### Adjusting thickness of a film with (10-10) faces to reach a target mean nearest-neighbour distance in Ti3Al2Mo (P-3m1)

For Ti3Al2Mo (P-3m1), the thickness of a film with (10-10) faces is varied until the mean nearest-neighbour distance comes to 2.6722 Å within 0.0010 Å, with each run calculated by MACE-MPA-0 in MACE. Runs are possible only at the following settings: 3.9, 7.7, 11.6 and 15.4 Å.

The search begins at 15.4 Å, which gives 2.6780 Å. Starting from an end setting gave a result that is too high. The search therefore proceeds in the one direction left open, to 11.6 Å, where the result is 2.6720 Å. Here the result falls within the tolerance around the target 2.6722 Å, and the search ends.